**Matching a target Debye temperature within a set of crystals of space group P4/mmm**

Target: a Debye temperature of 663 K, within 10 K, among 9 crystals of space group P4/mmm. Each candidate is calculated in turn with PET-OMat-S in UPET.

Earlier calculations give the following values of mean nearest-neighbour distance for the candidates.

```
candidate	mean nearest-neighbour distance (Å)
In2NiSn	2.8693
K2OsMoO6	2.1171
Al2PtIr	2.6384
WMoN2	2.1766
Fe4Ni3Pt	2.5282
Al4Ni3Ru	2.5194
AlInAs2	2.7712
Sr2VAlO6	2.0461
TiNb4Ru5	2.7263
```

Earlier results for crystals of space group P4/mmm show that those with a larger mean nearest-neighbour distance mostly have a lower Debye temperature. This was used to guide the choice. First candidate: Al2PtIr. Result: 332 K. Too low. Next comes Sr2VAlO6, whose mean nearest-neighbour distance is smaller (2.0461 Å). Result: 661 K. The target of 663 K is met by this crystal. The search is complete after two runs.